Question: at which pressure does the lattice parameter c of AlN (wurtzite) reach 4.983 Å, within 0.007 Å? We answer it with calculations using CHGNet 0.3.0 in the chgnet package. The available settings are 0, 3, 6, 9 and 12 GPa. There are no runs at any other setting.

Starting point: 6 GPa, which gives 4.948 Å. Current value: too low. The physics says that pressure usually shortens the lattice parameters, so the next setting is 0 GPa, and it yields 5.009 Å. On a straight line through the last two results, the target sits at about 2.6 GPa. At 3 GPa, the nearest setting, we get 4.982 Å. That meets the target of 4.983 Å within the tolerance, which ends the search.